## The share of Sr replaced by Ca at which SrS (rock salt) reaches a target mean nearest-neighbour distance

At which share of Sr replaced by Ca does the mean nearest-neighbour distance of SrS (rock salt) come to 2.908 Å, within 0.009 Å? We determine this with PBE in GPAW. The available settings are 0, 25, 50, 75 and 100 %, and no others.

At 50 %, the first run yields 2.951 Å.

Since the result is too high and one run does not fix the direction, a second run follows at 100 %. It gives 2.859 Å.

A straight line through the two latest results crosses the target near 73 %. We therefore calculate at 75 %, the nearest setting, and get 2.908 Å.

The result meets the target within the tolerance, and the search stops after three runs.